Finding the biaxial strain in the (100) plane that gives KMgAs (P4/nmm) a wanted band gap

The task: find the biaxial strain in the (100) plane at which KMgAs (P4/nmm) has a band gap of 1.339 eV, to within 0.020 eV. Each run is an MS2 calculation in GPAW. All structures had first been relaxed with a separate method, PBE. Only the settings -3, -1.5, 0, +1.5 and +3 % are available for runs.

Start with 0 %: the result is 1.639 eV. This is above the target, but one point does not give a direction. A second run at +1.5 % gives 1.480 eV. From the last two runs, a linear estimate puts the target at about +2.8 %. At +3 %, the nearest available setting, the result is 1.326 eV. That is close enough to 1.339 eV, so we stop.